The aim is a Debye temperature of 272 K (within 10 K) among 12 crystals that contain gallium. MACE-MPA-0 calculations in MACE treat one candidate at a time. Each candidate's mean atomic mass, available beforehand, is tabulated below.

```
candidate	structure	mean atomic mass (u)
Al3Ga2Sb4As	Imm2	78.2
GaBP2	R3m	35.6
Al2GaP2N	P3m1	33.3
Ba2GaOsO6	Fm-3m	63.1
BaMgGa	P4/nmm	77.1
GaFe6Ge2	P-62m	61.1
Ga6SbAs2P3	Pm	65.2
Y5GaN6	P-6m2	49.9
GaIn3Sb2P2	Amm2	90.0
Na2Ga2Si3GeO12	P1	26.7
GaSnBO4	Pnma	37.6
AlGa3SbAs3	Cm	72.8
```

Earlier results for crystals that contain gallium indicate that those with a higher mean atomic mass mostly have a lower Debye temperature, which is used to guide the search.

First in line is Na2Ga2Si3GeO12, with a Debye temperature of 571 K. Since the value is too high, Al3Ga2Sb4As is tried next, having a higher mean atomic mass of 78.2 u. It yields 261 K. A straight line through the last two results puts the target at a mean atomic mass of about 76.4 u. Closest among those left is BaMgGa (77.1 u), which gives 193 K. For BaMgGa, the value departs from the target despite the guidance from mean atomic mass. Other factors evidently matter, and the search goes on. Since the value is too low, Ba2GaOsO6 is tried next, having a lower mean atomic mass of 63.1 u. It yields 399 K. Next comes AlGa3SbAs3, whose mean atomic mass of 72.8 u is closest to the linear estimate of 71.7 u. Its result is 278 K. This identifies the crystal sought, which concludes the search.